The aim here is to find the biaxial strain in the (010) plane at which Ta2O5 (Pbam) has a band gap of 2.98 eV, to within 0.01 eV. The runs were done with LDA in Quantum ESPRESSO. Bear in mind that we can only look at -1.2, 0, +1.2 and +2.4 %, since those are the settings for which runs can be done here.

The first run, at +1.2 %, gives 2.92 eV. That is too low, and one run alone does not show which way to move, so a second run was made at +2.4 %. It gives 2.88 eV. That step took the value the wrong way. A run on the other side, at 0 %, yields 2.97 eV. The search is finished: the result lies within the tolerance, reached in three runs.